Setting the mean nearest-neighbour distance of AlGaPN (Cm) through the biaxial strain in the (010) plane

At which biaxial strain in the (010) plane does the mean nearest-neighbour distance of AlGaPN (Cm) reach 2.0557 Å, within 0.0020 Å? Answered by PBE calculations in CP2K 2026.2. Only -3, -2, -1 and 0 % are available as settings.

First run at 0 %: 2.0802 Å. So far the value is too high. It is known that stretching a crystal usually moves its atoms apart, so the next run uses -1 % and gives 2.0697 Å. A straight line through the last two runs reaches the target near -2.3 %. The nearest available setting is -2 %, which gives 2.0604 Å. Not yet there, so further on to -3 %: 2.0523 Å. -3 % and -2 % are neighbouring settings, and the target of 2.0557 Å falls between their results, yet neither result is within tolerance. The search ends without a match. The closest result is 2.0523 Å, for -3 %. Linear interpolation puts the target at about -2.6 %.